### Picking a crystal with a given band gap from crystals of space group R-3c

The question here is which of 12 crystals of space group R-3c has a band gap of 3.93 eV, within 0.20 eV. We calculate the band gap for one candidate at a time with r2SCAN+D3(BJ) in the unnamed code.

The table below lists the formation energy for each candidate, as found in earlier calculations.

```
candidate  formation energy (eV/atom)
LiTaO3                          −2.95
LiOsO3                          −1.48
LaAlO3                          −3.68
LiWO3                           −2.30
Sr3LiTaO6                       −3.13
Rh2O3                           −0.89
Al2O3                           −3.36
LiNbO3                          −2.79
Sr3LiNbO6                       −3.06
Mg3N2                           −0.93
Sr3LiSbO6                       −2.68
Zr3O2                           −2.34
```

For crystals of space group R-3c, earlier results suggest that the formation energy and the band gap tend to move in opposite directions: a higher formation energy mostly means a smaller band gap. That guides which candidate to try. Our first calculation is for Sr3LiTaO6. The result is 4.36 eV. The result is above the target, so we move to a higher formation energy and try LiTaO3, at −2.95 eV/atom. It gives 3.81 eV. This crystal meets the target of 3.93 eV within the tolerance, and the search ends.